This search targets a band gap of 7.083 eV (within 0.100 eV) among 14 crystals that contain carbon. I calculate candidates one by one with TASK in GPAW. For the crystal structures, I relied on a prior relaxation performed with r2SCAN. For guidance, the table below gives the known mean atomic mass of each candidate.

| candidate | structure | mean atomic mass (u) |
|---|---|---|
| LiCNO | R3m | 12.2 |
| GeC | zinc blende | 42.3 |
| Si3GeC4 | P-43m | 25.6 |
| NaPC | Pmmn | 22.0 |
| LiC | Immm | 9.5 |
| Ge3C5 | Cm | 34.7 |
| Na4P3C4N | Fmm2 | 20.6 |
| SrC2 | I4/mmm | 37.2 |
| GeSnC2 | Cm | 53.8 |
| Sc3C2Br | P-3m1 | 39.8 |
| Sc3C2F | P-3m1 | 29.6 |
| Sc3C2Cl | P-3m1 | 32.4 |
| Y3InC | Pm-3m | 78.7 |
| SiGe3C4 | P-43m | 36.8 |

Among crystals that contain carbon, a higher mean atomic mass has mostly gone with a smaller band gap in earlier results, and I rely on this to choose among the candidates.

For the first candidate, NaPC, the calculation gives 2.869 eV. Since the value is too low, the next candidate should have a lower mean atomic mass. I take LiCNO (12.2 u), which yields 7.074 eV. This crystal matches the target of 7.083 eV within the tolerance, so it is the one I was looking for. The search took two runs.